The aim was to find the biaxial strain in the (100) plane at which the Fermi velocity of TaCoIrRu (Pmmm) reached 4.051 ×10⁵ m/s within 0.020 ×10⁵ m/s. This was determined from PBEsol calculations in CP2K 2026.2. The geometries used here were taken from earlier relaxations with r2SCAN. The grid of settings comprised -1.5, -1, -0.5 and 0 % only.

The first run, at 0 %, gave 3.842 ×10⁵ m/s. Since the result from the extreme setting used first was too low, all remaining candidates lay on one side of it. The run with −1 % followed and yielded 4.039 ×10⁵ m/s. The value was within the tolerance, and the search was complete after two runs.